The aim was to find which of 14 crystals of space group I4/mmm has a formation energy of -2.06 eV/atom to within 0.10 eV/atom. Candidates were calculated one after another with SevenNet 0.13.0 at the SevenNet-l3i5 level.

Values of the mean nearest-neighbour distance are available from earlier calculations for all candidates and are collected in the following table.

| candidate | mean nearest-neighbour distance (Å) |
|---|---|
| Zn2Sn3S5 | 2.5515 |
| Al3Mo | 2.6927 |
| CoNi3Si8 | 2.3294 |
| In4Ag | 3.1329 |
| SrLi2Ta2O7 | 2.0537 |
| ZnCd2N2 | 2.0905 |
| Co2Pt3Si10 | 2.3894 |
| Li2MgNb2O7 | 2.0452 |
| MnPd3 | 2.7788 |
| Al2Co2Pt | 2.4678 |
| Ba2RuO4 | 2.2410 |
| CaAg2Ge2 | 2.7014 |
| Nb2O5 | 1.9345 |
| Sr2RuO4 | 2.1355 |

For crystals of space group I4/mmm, earlier results indicate that the formation energy is mostly higher when the mean nearest-neighbour distance is larger. This relation was applied in selecting the candidates.

The first candidate was SrLi2Ta2O7, for which a formation energy of -2.81 eV/atom was obtained. A crystal with a larger mean nearest-neighbour distance was required, since the result was too low. For CoNi3Si8, with 2.3294 Å, the calculation yielded -0.40 eV/atom. According to a linear estimate, the target corresponded to a mean nearest-neighbour distance of about 2.1395 Å. The next candidate was Sr2RuO4 (2.1355 Å), which gave -2.08 eV/atom. With this value, the crystal sought was found, and no further candidates were examined.